The question is which biaxial strain in the (001) plane gives In2SiGeO7 (Cm) a mean nearest-neighbour distance of 1.7821 Å, allowing 0.0007 Å. It is settled by PBE calculations in VASP 6.6.1. Of all possible settings, only 0, +1.2, +2.4 and +3.6 % are covered by calculations.

At 0 %, the starting point, the result is 1.7746 Å. So far the result is too low, and stretching a crystal usually moves its atoms apart. The search therefore moves to +2.4 %, which gives 1.7807 Å. The last step went the right way but not far enough, so the next run goes further, to +3.6 %. It gives 1.7841 Å. The target of 1.7821 Å lies between the results for the neighbouring settings +2.4 % and +3.6 %, but neither result is within the tolerance. The closest is +2.4 %, with 1.7807 Å. A straight line between the two results reaches the target at about +2.9 %.

The runs described above are listed below in the order in which they were made.

```
strain (%)  mean nearest-neighbour distance (Å)
0                                        1.7746
2.4                                      1.7807
3.6                                      1.7841
```